We sought the strain along [001] under uniaxial stress at which the volume per atom of Ba2TiSnO6 (Amm2) reaches 13.634 Å³ within 0.010 Å³, using PBEsol calculations in VASP. Calculations are available only at the following settings: 0, +0.8, +1.6 and +2.4 %.

We began at 0 %, which yields 13.570 Å³. Because stretching a crystal usually gives it more volume, a value that is too low indicates on which side the target lies. The next run was therefore made at +1.6 % and yielded 13.710 Å³.

A straight line through the last two runs reaches the target at about +0.73 %. The nearest available setting, +0.8 %, gives 13.640 Å³. This lies within the tolerance of the target value, and the search therefore stops here.